**Locating a required formation energy among crystals of space group C2/m**

From a set of 11 crystals of space group C2/m, a crystal with a formation energy of -0.46 eV/atom, within 0.05 eV/atom, is to be found. For this, PBEsol calculations in VASP are carried out on one candidate after another. The following table gives, for each candidate, the volume per atom taken from earlier calculations.

```json
[
  {"candidate": "Pt4SiGe", "volume per atom (Å³)": 15.9},
  {"candidate": "AlGaHgSe2", "volume per atom (Å³)": 26.5},
  {"candidate": "Hf2TaNb2C5", "volume per atom (Å³)": 11.4},
  {"candidate": "Zr4ZnPt", "volume per atom (Å³)": 19.6},
  {"candidate": "Zr6P5C", "volume per atom (Å³)": 17.2},
  {"candidate": "Na6HgSn2", "volume per atom (Å³)": 28.2},
  {"candidate": "Li2LaAlO4", "volume per atom (Å³)": 12.6},
  {"candidate": "GeSnBi2Sb2Te8", "volume per atom (Å³)": 30.5},
  {"candidate": "Al5Si", "volume per atom (Å³)": 15.8},
  {"candidate": "Li4CdGeO4", "volume per atom (Å³)": 10.7},
  {"candidate": "Y2Al3InN6", "volume per atom (Å³)": 11.0}
]
```

Earlier results show a trend for crystals of space group C2/m: those with a larger volume per atom mostly have a higher formation energy. Candidates are chosen with this in mind.

The first crystal taken up is GeSnBi2Sb2Te8, and its formation energy is found to be -0.04 eV/atom. To bring the result down, a candidate with a smaller volume per atom is needed. The next calculation is for AlGaHgSe2, with a volume per atom of 26.5 Å³, and gives -0.45 eV/atom. This crystal is therefore the one sought, and the search ends here.